This section determines the pressure at which the c-axis lattice thermal conductivity at 300 K of NaTlO2 (R-3m) equals 4.5 W/(m K) to within 0.1 W/(m K), using PET-OMAD-S calculations in UPET 0.3.1. Runs can be performed at 0, 1.5, 3 and 4.5 GPa and at no other settings.

The initial run is made at 0 GPa and yields 3.5 W/(m K). The search began at an extreme of the available settings. The value obtained there was too low, which leaves only settings on one side. Of these, 1.5 GPa is taken next and gives 4.0 W/(m K). From a linear estimate based on the last two runs, the target lies at about 3.0 GPa. The next run is therefore made at 3 GPa, the nearest available setting, and gives 4.5 W/(m K). With this result inside the tolerance, the search ends.